Dependence of the mean nearest-neighbour distance of Co2CuAg (Cm) on share of Co replaced by Rh

We sought the share of Co replaced by Rh at which the mean nearest-neighbour distance of Co2CuAg (Cm) reaches 2.5429 Å, within 0.0060 Å, using MACE-MPA-0 calculations in MACE. Calculations are available only at 0, 25, 50, 75 and 100 %.

We started at 75 % and obtained 2.5839 Å.

The result exceeded the target. A second run at 100 % was needed to see which way to move, and it gave 2.6065 Å.

A linear estimate from the last two runs places the target near 30 %. We used the nearest available setting, 25 %, and obtained 2.5247 Å.

From the last two runs, a linear estimate puts the target at about 42 %. The run at the nearest setting, 50 %, yielded 2.5447 Å.

This meets the tolerance. In total, the search required four runs.

The table that follows reports each run in the order of calculation.

| share replaced (%) | mean nearest-neighbour distance (Å) |
|---|---|
| 75 | 2.5839 |
| 100 | 2.6065 |
| 25 | 2.5247 |
| 50 | 2.5447 |